## Finding the strain along [010] under uniaxial stress that gives MnCoF4 (Cmm2) its target mean nearest-neighbour distance

For MnCoF4 (Cmm2), we are looking for the strain along [010] under uniaxial stress that gives a mean nearest-neighbour distance of 2.0660 Å within 0.0004 Å. Each run is a PBE calculation in VASP. For now, the set of settings we can run is limited to -1.6, -0.8, 0, +0.8 and +1.6 %.

At 0 %, the starting point, the result is 2.0632 Å. Our current value is too low, and stretching a crystal usually moves its atoms apart. That tells us which side to search, so the next setting was +1.6 %, giving 2.0660 Å. With that inside the tolerance, we can stop. The search used two runs altogether.